Among 14 crystals that contain gold, one with an elastic constant C12 of 71.87 GPa, within 5.00 GPa, was sought. The elastic constant C12 was calculated for one candidate at a time with SevenNet 0.13.0 at the SevenNet-0 level. The candidates are listed below together with their volume per atom, taken from earlier calculations.

| candidate | structure | volume per atom (Å³) |
|---|---|---|
| InNiAu2 | I-4m2 | 17.10 |
| InNi2AuBi | P3m1 | 18.86 |
| Hf3Au4 | R-3 | 19.43 |
| Nb2Au3 | I4/mmm | 17.91 |
| Gd2AuSb4 | P-4m2 | 27.16 |
| AlInAu | half-Heusler | 21.76 |
| In2Au3SnBi3 | P3m1 | 27.73 |
| AlAu | R-3m | 17.50 |
| ZnGaAu | P-62m | 17.63 |
| ScGaAu2S4 | P-3m1 | 22.46 |
| Al2Cu2Au3Sn2 | P3m1 | 18.84 |
| Al2Cu2Au3Pd2 | P3m1 | 15.32 |
| MgAu | CsCl type | 18.09 |
| CsAuC2N2 | R-3 | 31.47 |

The selection is guided by earlier results for crystals that contain gold, in which a larger volume per atom mostly went with a lower elastic constant C12.

1. For MgAu, calculated first, the result was 80.63 GPa.
2. Since the last result was too high, a candidate with a larger volume per atom was taken. For Al2Cu2Au3Sn2 (18.84 Å³), 81.67 GPa was obtained.
3. Contrary to the rule of thumb, the result for Al2Cu2Au3Sn2 departed from the target. The volume per atom alone is thus insufficient as a guide, and the search was continued. A result above the target was obtained, so Hf3Au4 was selected, having a larger volume per atom of 19.43 Å³. The calculation gave 148.62 GPa.
4. The result for Hf3Au4 moved away from the target, contrary to the rule of thumb. The volume per atom is therefore not the only factor, and the search was continued. A result above the target was obtained, so Gd2AuSb4 was selected, having a larger volume per atom of 27.16 Å³. The calculation gave 72.00 GPa.

This crystal meets the tolerance and is recorded as the result of the search, which required four runs.